**Finding the share of Se replaced by S at which Pb2TeSe (Pmmm) reaches a target lattice parameter c**

At which share of Se replaced by S does the lattice parameter c of Pb2TeSe (Pmmm) come to 13.237 Å, within 0.010 Å? This was determined from PBEsol calculations in the unnamed plane-wave code. Only the settings 0, 33.3, 66.7 and 100 % are accessible in the present set of runs.

At 66.7 %, the initial calculation yields 13.174 Å.

The value falls short of the target, and with a single run the direction is unknown. At 0 %, a second calculation gives 13.296 Å.

From a straight line through the two most recent points, the target lies at roughly 32 %. At 33.3 %, the closest setting available, we obtain 13.240 Å.

Since this result is within the tolerance, no further runs were needed. In total, the search took three runs.